Candidates: 10 crystals that contain sulfur. Target: a density of states near the Fermi level of 0.142 states/eV per atom, within 0.020 states/eV per atom. Method rev-vdW-DF2, code VASP 6.6.1, one candidate per run.

Candidates and their volume per atom, from prior calculations:

```
candidate	structure	volume per atom (Å³)
TiS2	R-3m	20.5
Pt2Te2SeS	P3m1	21.8
Ti3Se5S	P3m1	21.0
ZrWSn2S4	P-6m2	22.1
FeWSeS3	P3m1	17.6
CdCu2PbS4	P4mm	21.4
VMoS4	P-6m2	17.5
Co2SeS	P4mm	16.4
NbS2	CdI2 type	18.9
Hf2TiSe5S	P3m1	23.3
```

In earlier results for crystals that contain sulfur, the density of states near the Fermi level is mostly lower when the volume per atom is larger. This is used to choose the next candidate.

The first candidate is FeWSeS3, with a calculated density of states near the Fermi level of 0.518 states/eV per atom. To bring the value down, Ti3Se5S is taken next, with a larger volume per atom of 21.0 Å³. It gives 0.296 states/eV per atom. This is too high, so the next candidate has a larger volume per atom: ZrWSn2S4, with 22.1 Å³. It gives 0.307 states/eV per atom. The result for ZrWSn2S4 moved away from the target, against the rule of thumb. Volume per atom alone does not decide the outcome. The search continues. Since the value is above the target, a candidate with a larger volume per atom follows: Hf2TiSe5S, at 23.3 Å³. Result: 0.143 states/eV per atom. It matches the target of 0.142 states/eV per atom. Search complete after four runs.